Finding the pressure that gives HgI (I4/mmm) a specified band gap

At which pressure does the band gap of HgI (I4/mmm) come to 1.04 eV, within 0.03 eV? Calculations with LDA (VWN), carried out in FLEUR, are used to answer this. The structures entering these calculations were taken from an earlier relaxation with r2SCAN+D3(BJ). Only the settings 0, 1, 2 and 3 GPa are available for the runs.

A first run is made at 0 GPa. It gives 1.32 eV. The first run, at the extreme setting, gave a value that was too high, which leaves only one direction open. The run at 2 GPa comes next and yields 0.85 eV. A straight line through the last two runs reaches the target at about 1.2 GPa. The nearest available setting is 1 GPa, which gives 1.05 eV. The result agrees with the target of 1.04 eV within the tolerance, so the search is complete after three runs.

The table below summarises every run described so far, arranged in the order of execution.

\begin{tabular}{lr}
\hline
pressure (GPa) & band gap (eV) \\
\hline
0 & 1.32 \\
2 & 0.85 \\
1 & 1.05 \\
\hline
\end{tabular}